## Hf3SiO8 (Immm): strain along [010] under uniaxial stress required for a given density

Task: find the strain along [010] under uniaxial stress at which the density of Hf3SiO8 (Immm) reaches 8.40 g/cm³, within 0.01 g/cm³. Calculations use SevenNet-0 in SevenNet. The search is confined to -1.6, -0.8, 0, +0.8 and +1.6 %, since runs are possible at these settings only.

The first run, at +1.6 %, gives 8.21 g/cm³.

Status: the value is too low. It is known that stretching a crystal usually lowers its density. Setting 0 % lies on the side this indicates, and its result is 8.32 g/cm³.

The last two runs, joined by a straight line, point to roughly −1.16 %. Run at −0.8 %: 8.37 g/cm³.

By a linear estimate the target lies at about −1.28 %. The nearest setting, −1.6 %, is run next and gives 8.42 g/cm³.

Neither −1.6 % nor −0.8 % gives a result within tolerance, although the target of 8.40 g/cm³ lies between them and no setting exists in between. The better of the two is −1.6 %, at 8.42 g/cm³. A linear estimate places the target at approximately −1.28 %.